**Which of the crystals that contain tin reaches the wanted shear modulus**

The aim is to find, among 12 crystals that contain tin, one with a shear modulus of 158.65 GPa, within 3.00 GPa. Candidates are calculated one after another with PBEsol in the unnamed code.

Previous calculations provide the mean nearest-neighbour distance for all candidates:

\begin{tabular}{lr}
\hline
candidate & mean nearest-neighbour distance (Å) \\
\hline
CaRu4Sn6 (I-42m) & 2.6500 \\
BaSn2PbO6 (P4/mmm) & 2.2133 \\
ZrSn3Se8 (R-3m) & 2.7005 \\
GeSnPb2Se4 (P4/mmm) & 2.9778 \\
Co2Cu2AgAuSn2 (Pmmm) & 2.6405 \\
In2Ni2SnSb (P-4m2) & 2.6615 \\
Si9Ge2Sn (P31m) & 2.3843 \\
CdSn5S6 (C2/m) & 2.7685 \\
AuPdSn4 (P4/mmm) & 2.8183 \\
K2GeSnSb2 (P3m1) & 3.0396 \\
MgZnCdSnO4 (Pmmm) & 2.3070 \\
SiGe4SnN8 (C2/m) & 1.9275 \\
\hline
\end{tabular}

Earlier results for crystals that contain tin show that those with a larger mean nearest-neighbour distance mostly have a lower shear modulus. This guides the choice of the next candidate. First comes In2Ni2SnSb, with a shear modulus of 36.47 GPa. The value lies below the target, so the next candidate needs a smaller mean nearest-neighbour distance. SiGe4SnN8, with 1.9275 Å, gives 160.30 GPa. This crystal meets the target, which ends the search after two runs.